Searching among crystals of three elements for a chosen elastic constant C44

The task is to find which of 15 crystals of three elements has an elastic constant C44 of 26.91 GPa, give or take 5.00 GPa. Each candidate is calculated in turn with MACE-MPA-0, using MACE. For each of the candidates, the volume per atom is known from previous calculations:

```
candidate  structure  volume per atom (Å³)
Ti3NbN4       P4/mmm                  9.91
Ta5CoMo4      P4/mmm                 16.40
NbIr2Mo5       P-4m2                 15.59
NiCu5O8         R-3m                 10.24
FeCoNi2       P4/mmm                 11.22
GeSnS2        P4/mmm                 22.72
Co2Si2Ge      I4/mmm                 13.99
Lu4Y2O9           R3                 13.08
HfTiC2        P4/mmm                 11.57
BeHgS2           R3m                 20.20
K3AuO          Pm-3m                 29.27
Ti2AlCu       I4/mmm                 15.37
MgHgS2          P3m1                 25.14
NbCo2Cu         P3m1                 13.33
Ga3InO6           R3                 10.73
```

Among crystals of three elements, a larger volume per atom has mostly gone together with a lower elastic constant C44 in earlier results, and the search makes use of this.

The first candidate is HfTiC2, whose elastic constant C44 comes out at 173.82 GPa.

The last result lies above the target, which calls for a larger volume per atom. The candidate K3AuO, at 29.27 Å³, yields 9.02 GPa.

Following a straight line through the latest pair of results gives a volume per atom of about 27.35 Å³. At 25.14 Å³, MgHgS2 is the closest candidate left, and it gives 11.64 GPa.

Since the value falls short, the search moves to GeSnS2, whose volume per atom of 22.72 Å³ is smaller. It gives 14.22 GPa.

The last result lies below the target, which calls for a smaller volume per atom. The candidate BeHgS2, at 20.20 Å³, yields 23.44 GPa.

That result lies within the tolerance, which makes this crystal the one being sought. The search ends after five runs.